**Progress on finding the strain along [11-20] under uniaxial stress that gives Ti3Ga (P6_3/mmc) the wanted maximum zone-centre phonon frequency without LO shift**

For Ti3Ga (P6_3/mmc) we set out to find the strain along [11-20] under uniaxial stress at which its maximum zone-centre phonon frequency without LO shift reaches 297.0 cm⁻¹, within 0.4 cm⁻¹, by calculation with r2SCAN in VASP. Our runs are restricted to -1.5, -0.75, 0, +0.75 and +1.5 %, which means any answer must come from among these points.

We began at -1.5 % and obtained 302.8 cm⁻¹. Since the first result was too high and had come from a setting at the edge of the range, every remaining candidate lay on a single side of it. The search moved to 0 %, and this run gave 299.2 cm⁻¹.

Drawing a straight line through the two most recent results puts the target near +0.92 %. We therefore chose +0.75 %, which is as close as the settings allow, and found 297.2 cm⁻¹. Since this is within the tolerance, the search was complete.